Which of the crystals that contain tungsten has the minimum direct gap we want?

In this exercise I search 15 crystals that contain tungsten for a minimum direct gap of 1.09 eV, within 0.04 eV, calculating one candidate at a time with rev-vdW-DF2 in Quantum ESPRESSO 7.5. I took crystal structures that had already been relaxed with PBE+D3(BJ). For each candidate I already have the mean atomic mass, shown in the table below.

| candidate | structure | mean atomic mass (u) |
|---|---|---|
| W3MoTe2Se6 | P3m1 | 115 |
| WS2 | P6_3/mmc | 83 |
| W3MoSe8 | Pmm2 | 107 |
| W2SeS3 | Pm | 90 |
| WMoSe4 | P-6m2 | 99 |
| W3MoTe8 | Pmm2 | 139 |
| W3MoS8 | P-6m2 | 75 |
| WSeS | R3m | 98 |
| W3MoTe2Se6 | Pmm2 | 115 |
| W2Mo2Se7S | P3m1 | 95 |
| WMoS4 | P-6m2 | 68 |
| W2Mo2SeS7 | Cm | 72 |
| W3MoS8 | Imm2 | 75 |
| W2TeS3 | Imm2 | 99 |
| WMoSe2S2 | R3m | 84 |

Among crystals that contain tungsten, earlier results show that a higher mean atomic mass mostly comes with a smaller minimum direct gap. So I use the mean atomic mass to decide which candidate to try.

1. The first candidate is WMoSe2S2, and its minimum direct gap comes out as 1.51 eV.
2. Since the value is too high, I move to W3MoSe8, whose mean atomic mass is higher at 107 u. The result is 1.06 eV.

That fits 1.09 eV within the tolerance, and the search ends after two runs.